Sought: a crystal among 13 crystals that contain selenium whose density is 4.932 g/cm³, within 0.200 g/cm³. The density is obtained with PBEsol+D3(BJ) in SIESTA 5.4.2, for one candidate at a time. The following table gives the known mean atomic mass of each candidate.

```json
[
  {"candidate": "BiSbTe2Se (R3m)", "mean atomic mass (u)": 132.98},
  {"candidate": "Ca4TeSe3 (Pm-3m)", "mean atomic mass (u)": 65.60},
  {"candidate": "MgSe (rock salt)", "mean atomic mass (u)": 51.64},
  {"candidate": "Ga2TeSe (R3m)", "mean atomic mass (u)": 86.50},
  {"candidate": "Na2MgSeS (I2_12_12_1)", "mean atomic mass (u)": 36.26},
  {"candidate": "Zn4TeSeS2 (P-42m)", "mean atomic mass (u)": 66.53},
  {"candidate": "Sb2As2Te5Se (Pm)", "mean atomic mass (u)": 111.03},
  {"candidate": "Hg2SeS (P3m1)", "mean atomic mass (u)": 128.05},
  {"candidate": "MgCd4Se5 (I-4m2)", "mean atomic mass (u)": 86.88},
  {"candidate": "Zn2HgSeS2 (Cm)", "mean atomic mass (u)": 79.07},
  {"candidate": "Na2MgSe2 (P-4m2)", "mean atomic mass (u)": 45.65},
  {"candidate": "Cs4SeS4 (P-43m)", "mean atomic mass (u)": 82.09},
  {"candidate": "Ga2TeSe (P-3m1)", "mean atomic mass (u)": 86.50}
]
```

A trend known from earlier results for crystals that contain selenium was used: a higher mean atomic mass mostly goes with a higher density.

The search begins with MgCd4Se5, which gives 5.246 g/cm³.

The last value lies above the target. Moving to a lower mean atomic mass, Zn2HgSeS2 (79.07 u) is calculated, and 6.151 g/cm³ is obtained.

The result for Zn2HgSeS2 does not follow the rule of thumb and lies further from the target. Other factors besides the mean atomic mass evidently play a part. The search continues. A crystal with a lower mean atomic mass is required, as the last value is too high. MgSe, whose mean atomic mass is 51.64 u, yields 4.312 g/cm³.

A straight line through the last two results puts the target at a mean atomic mass of about 60.89 u. Of the remaining candidates, Ca4TeSe3 comes closest with 65.60 u, and it gives 4.212 g/cm³.

Against expectation, Ca4TeSe3 gives a value further from the target. The mean atomic mass thus does not account for everything, and further candidates are calculated. A crystal with a higher mean atomic mass is required, as the last value is too low. Zn4TeSeS2, whose mean atomic mass is 66.53 u, yields 5.023 g/cm³.

The target 4.932 g/cm³ is thereby met, so this crystal was taken as the one looked for.